At which share of Ga replaced by B does the volume per atom of AlGa3In2As6 (Cm) reach 23.3 Å³, to within 0.4 Å³? Calculations with PBEsol in VASP are used to find out. The choice of settings is limited to 0, 33.3, 66.7 and 100 %, and no further values can be calculated.

At 0 %, the starting point, the result is 24.5 Å³.

With the first setting already at the limit of the range and its result too high, every remaining candidate lies on one side. Next in line is 33.3 %, with a result of 22.6 Å³. No available setting meets the tolerance. The neighbouring settings 0 % and 33.3 % give results on either side of 23.3 Å³, and the closest is 33.3 %, at 22.6 Å³. Interpolating linearly between them, the target would be reached at roughly 21 %.